Among 10 crystals of space group Pmm2, we search for a mean nearest-neighbour distance of 2.6845 Å, with a tolerance of 0.0400 Å. The mean nearest-neighbour distance is calculated for one candidate after another, with r2SCAN+D3(BJ) in VASP.

The mean atomic mass of each candidate is already known. It is listed below.

```
candidate	mean atomic mass (u)
GaB5As6	48
Al4B4AsN7	20
AlBN2	16
AlB3P4	23
Al4B4PN7	18
AlGaIn2As4	78
Al4B4SbN7	23
TaMo3Se8	92
AlGaIn2Sb4	102
Pt3MoTe2Se6	118
```

For crystals of space group Pmm2, earlier results show that the mean atomic mass and the mean nearest-neighbour distance mostly rise together. So a higher mean atomic mass points to a larger mean nearest-neighbour distance. I chose candidates with this in mind.

1. For Al4B4PN7, the first candidate, we get 1.6001 Å.
2. This is too low. So we pick a crystal with a higher mean atomic mass: AlGaIn2Sb4, with 102 u. It gives 2.7044 Å.

It meets the target within the tolerance. The search needed two runs to find this crystal.